A crystal with a density of 11.63 g/cm³, within 0.30 g/cm³, is sought among 10 crystals of three elements. One candidate at a time is calculated with PBEsol in VASP.

For all candidates, the mean atomic mass is known in advance, as listed below.

```
candidate  structure  mean atomic mass (u)
TiAlNi4        F-43m                    52
YScN2            R3m                    40
NaNiO2        P2_1/c                    28
Au3PdSb         P2/m                   164
Al3BN4            Cm                    18
TaCo2Cu         P3m1                    91
PtRh5B6          R32                    65
Sn5S4O        I4/mmm                    74
In3TlN4         P3m1                    76
LiAg2Cl6        P321                    48
```

We rely on a trend found in earlier results for crystals of three elements. A higher mean atomic mass there mostly comes with a higher density. This trend informs which candidate to try.

Candidate 1 is LiAg2Cl6. Its density is 3.78 g/cm³. This result is too low, so the next candidate should have a higher mean atomic mass. It is Au3PdSb, with a mean atomic mass of 164 u, and gives 14.29 g/cm³. Too high a result calls for a lower mean atomic mass. The candidate TaCo2Cu, at 91 u, gives 11.78 g/cm³. This crystal meets the target within the tolerance. The search is complete.